HfO2 (P4_2/nmc): choice of pressure for a target density

This entry looks for the pressure at which HfO2 (P4_2/nmc) has a density of 11.607 g/cm³, within 0.030 g/cm³. The runs use LDA in VASP. Runs are available only at 0, 3, 6, 9 and 12 GPa.

First run: 11.072 g/cm³ at 0 GPa.
The value so far is too low. It is known that pressure raises the density. The next setting is therefore 6 GPa. It gives 11.355 g/cm³.
The next setting comes from a straight line through the last two runs, which gives about 11.3 GPa. The nearest available choice is 12 GPa. The run there gives 11.609 g/cm³.
That is within the allowed distance from 11.607 g/cm³. The search is complete.